# Minimum direct gap of In3BiO6 (R3) as a function of biaxial strain in the (11-20) plane

Search for the biaxial strain in the (11-20) plane that brings the minimum direct gap of In3BiO6 (R3) to 2.317 eV, within 0.003 eV. The values are calculated with PBEsol in Quantum ESPRESSO. The set of possible settings is fixed. It consists of -2, -1, 0, +1 and +2 %.

First run: 0 %, giving 2.292 eV.

The result is below the target. To find the direction, a second run is made at +2 %. Result: 2.326 eV.

The target falls between the runs at 0 % and +2 %. Next: +1 %, with 2.312 eV.

Neighbouring settings +1 % and +2 % bracket the target 2.317 eV. Both results miss the tolerance. So no available setting works. The nearest result belongs to +1 %: 2.312 eV. Interpolating linearly gives about +1.4 %.